The search concerns Sn3PbO8 (Cmmm) and asks which share of Sn replaced by Zr brings its band gap to 1.552 eV, within 0.030 eV. The answer is obtained from TPSS calculations in VASP. Structural relaxation had been performed separately, with PBEsol, before the values reported here were computed. Calculations are available only at 0, 33.3, 66.7 and 100 %.

Starting at 33.3 %, the calculation gives 1.258 eV. Since the result falls short of the target and the direction of the dependence is not yet known, a further run follows at 66.7 %. The result there is 1.559 eV. With 1.559 eV at 66.7 %, the target is met. In total, two runs were needed.